The task is to find the strain along [0001] under uniaxial stress at which Pt6Si2Ge (P-6) has a density of 16.452 g/cm³, within 0.007 g/cm³. The calculations use PBEsol in VASP 6.6.1. Runs are possible only at -2, -1, 0, +1 and +2 %.

At 0 %, the first calculation gives 16.386 g/cm³. So far the value is too low. It is known that stretching a crystal usually lowers its density. This points to -1 % as the next setting. The result is 16.419 g/cm³.

The linear estimate from the last two runs is about -2.0 %. The next run uses the nearest available setting, -2 %, and gives 16.450 g/cm³. The result is close enough to the target. No further runs are needed.